Target transverse speed of sound: candidates among crystals that contain oxygen

Using SevenNet 0.13.0 with SevenNet-0, we calculate the transverse speed of sound of 11 crystals that contain oxygen one by one until one comes to 3.31 km/s, within 0.10 km/s.

The known mean atomic mass of all candidates is listed in the following table.

| candidate | mean atomic mass (u) |
|---|---|
| BaSrNb2O6 (Fm-3m) | 50.68 |
| SiGe2SnO8 (Pmmm) | 35.00 |
| MgO (rock salt) | 20.15 |
| NaBiO3 (R3c) | 55.99 |
| NaBiO3 (C2/m) | 55.99 |
| BaPbO3 (Imma) | 78.51 |
| NbGaO4 (P2/c) | 37.77 |
| Sr2NbSnO6 (P4/mmm) | 48.29 |
| K2Al2TeSO2 (Pmm2) | 40.48 |
| IrRuO4 (Cmmm) | 59.55 |
| LiHf2InO6 (R3) | 57.47 |

Candidates are chosen using a trend seen in earlier results for crystals that contain oxygen. Those with a higher mean atomic mass mostly show a lower transverse speed of sound.

1. The first result, for K2Al2TeSO2, is 1.76 km/s.
2. The result falls short of the target. We move to a lower mean atomic mass and take MgO (20.15 u), which yields 5.03 km/s.
3. Linear estimate from the last two results: a mean atomic mass of about 30.84 u. The nearest remaining candidate, SiGe2SnO8 at 35.00 u, gives 4.43 km/s.
4. Too high. The next choice is NbGaO4, whose mean atomic mass of 37.77 u is higher, and its result is 3.35 km/s.

The result is close enough to 3.31 km/s, and this crystal completes the search.